### Finding the pressure at which Si2GeSn3N8 (Cm) reached a chosen lattice parameter b

In this example we wanted to know at which pressure the lattice parameter b of Si2GeSn3N8 (Cm) reached 5.9546 Å, within 0.0040 Å. We answered this with LDA calculations in CP2K 2026.2. We restricted ourselves to 0, 2.5, 5 and 10 GPa, because no calculations could be carried out at any other setting.

The first run, at 0 GPa, gave 5.9979 Å. We were too high at this stage. Since pressure usually shortens the lattice parameters, we moved to 5 GPa, on the side that should correct this. That run gave 5.9539 Å. This was within the tolerance, so the search stopped here. If we interpolated between our runs, exactly 5.9546 Å would come at about 4.92 GPa.